**Matching a wanted shear modulus within crystals of the CsCl type**

Among 12 crystals of the CsCl type, find one with a shear modulus of 24.58 GPa (tolerance 2.00 GPa). Calculations: SevenNet-l3i5 in SevenNet 0.13.0, one candidate per run.

Each candidate's mean nearest-neighbour distance, from earlier calculations:

```
candidate,mean nearest-neighbour distance (Å)
AlRu,2.603
YIn,3.267
SrCd,3.533
NbW,2.810
HfCu,2.802
PtSn,2.928
ScCd,3.072
GaRu,2.628
CoSn,2.732
MgAu,2.865
CoGe,2.522
YCu,3.012
```

The choice uses a trend from earlier results for crystals of the CsCl type: where the mean nearest-neighbour distance is larger, the shear modulus is mostly lower. The first candidate is AlRu, with a shear modulus of 64.59 GPa. Too high. A larger mean nearest-neighbour distance should help, so YIn (3.267 Å) comes next and yields 8.27 GPa. Joining the last two results by a straight line, the target falls at a mean nearest-neighbour distance of about 3.075 Å. Next is ScCd, at 3.072 Å: 17.61 GPa. A linear estimate from the last two points gives a mean nearest-neighbour distance of about 2.926 Å. PtSn (2.928 Å) is nearest and gives 1.25 GPa. The result of PtSn moved away from the target, so the mean nearest-neighbour distance is only part of the picture. As the value fell short of the target, GaRu, whose mean nearest-neighbour distance is smaller at 2.628 Å, was calculated next and gave 34.27 GPa. Linear estimate: the target sits at a mean nearest-neighbour distance near 2.716 Å. Of the remaining candidates, CoSn (2.732 Å) is closest, giving 25.43 GPa. So this one matches 24.58 GPa, and the search ends here.